A search among crystals that contain tungsten for a given density

Calculations with PET-OMat-S+D3(BJ) in UPET 0.3.1, one candidate at a time, are to find which of 8 crystals that contain tungsten has a density of 8.788 g/cm³ within 0.070 g/cm³. For all candidates, the mean atomic mass is known in advance:

```
candidate           mean atomic mass (u)
W3MoTe2Se5S (Pm)                  110.80
W2Mo2Te3Se5 (P3m1)                111.44
BaSrMnWO6 (F-43m)                  55.97
W2SeS3 (P-3m1)                     90.47
W4Se3S5 (P1)                       94.38
W3MoTe4Se4 (Pm)                   122.81
W3MoSeS7 (Pm)                      79.24
WMoTe4 (C2/m)                     131.70
```

The choice is guided by earlier results for crystals that contain tungsten, in which the density is mostly higher where the mean atomic mass is higher.

1. The search starts with W4Se3S5, which gives 8.462 g/cm³.
2. This result is too low, so a crystal with a higher mean atomic mass is taken next: W3MoTe2Se5S, with a mean atomic mass of 110.80 u. It gives 8.806 g/cm³.

The result meets the target of 8.788 g/cm³ within the tolerance, so this is the crystal sought.